For Ti3SiC2 (P6_3/mmc), I searched for the biaxial strain in the (0001) plane that brings the in-plane stress to 5.7 GPa ± 0.6 GPa. All runs used PBE in Quantum ESPRESSO 7.5. The available settings are limited to -1.6, -0.8, +0.8 and +1.6 %, and I have no runs at any other value.

I began with a run at −1.6 %, which gave −6.8 GPa. At this point the result is too low. I know that more stretching needs more tensile stress, so the next setting to try is +0.8 %. It gave 3.1 GPa. From a straight line through the last two runs I expected the target near +1.43 %. The run at +1.6 %, the nearest setting, gave 6.0 GPa. The result lies within the tolerance of the target, so no further runs are needed.